I wanted to find the pressure at which ZnTe (P6_3mc) has a lattice parameter a of 4.2382 Å, give or take 0.0050 Å, and used CHGNet 0.3.0+D3(BJ) in the chgnet package to get there. Runs are only possible at 0, 1, 2 and 4 GPa, so I'll stick to those.

My first run was at 0 GPa, which gives 4.2913 Å.

The result so far is too high, and pressure usually shortens the lattice parameters. That points to 2 GPa, and the run there gave 4.2397 Å.

Since this is within the tolerance, I ended the search here.